From a set of 11 crystals that contain niobium, a crystal with a volume per atom of 17.727 Å³ (tolerance 0.300 Å³) is sought. The calculations are carried out with PBE in Quantum ESPRESSO, for one candidate at a time. Each candidate is listed below with its previously known mean atomic mass.

| candidate | structure | mean atomic mass (u) |
|---|---|---|
| NbC | P6_3/mmc | 52.5 |
| Li4NbO4 | I4/m | 20.5 |
| TaNb4C5 | P-6m2 | 61.3 |
| NbMoCN | R3m | 53.7 |
| Ta2Nb2WMoN6 | P-6 | 76.0 |
| TiTaNbN3 | P3m1 | 60.6 |
| Ca4Nb2O9 | P-3m1 | 32.7 |
| NbAs | I4_1md | 83.9 |
| Nb2Ru9Mo | P4/mmm | 99.3 |
| NbAu7 | Im-3m | 184.0 |
| KNbO3 | P4mm | 36.0 |

In earlier results for crystals that contain niobium, those with a higher mean atomic mass have, for the most part, a larger volume per atom. The selection of candidates takes this into account.

1. Calculated first, Nb2Ru9Mo gives a volume per atom of 14.575 Å³.
2. With the value too low, NbAu7 is chosen next for its higher mean atomic mass of 184.0 u. The calculation returns 17.975 Å³.

This crystal therefore meets the target of 17.727 Å³ within the tolerance and is the one sought.